## Matching a target elastic constant C11 among crystals that contain nitrogen

Candidates from a set of 9 crystals that contain nitrogen are calculated one at a time with PBEsol in Quantum ESPRESSO 7.5, until one shows an elastic constant C11 of 279.65 GPa within 10.00 GPa.

The table below lists the volume per atom of each candidate from earlier calculations.

```
candidate,structure,volume per atom (Å³)
YScIn2N4,R3m,12.6
Pb2HN,R-3m,16.8
NbRuCN,R3m,10.5
CoN,zinc blende,9.2
FeN,zinc blende,9.1
Cu3N,ReO3 type,13.3
TiN,NiAs type,9.3
Ti2N2O,I4/mmm,13.9
Hf3CuN4,Pm-3m,11.0
```

In earlier results for crystals that contain nitrogen, the elastic constant C11 is mostly lower where the volume per atom is larger. This guides which candidate we examine next.

Starting with TiN, we find an elastic constant C11 of 575.45 GPa. The value exceeds the target, and we choose Ti2N2O, whose volume per atom is larger at 13.9 Å³. It gives 220.51 GPa. The straight line through the last two results meets the target at a volume per atom of about 13.1 Å³, so Cu3N, with 13.3 Å³, comes next. It gives 285.03 GPa. This crystal is the one sought, and the search ends.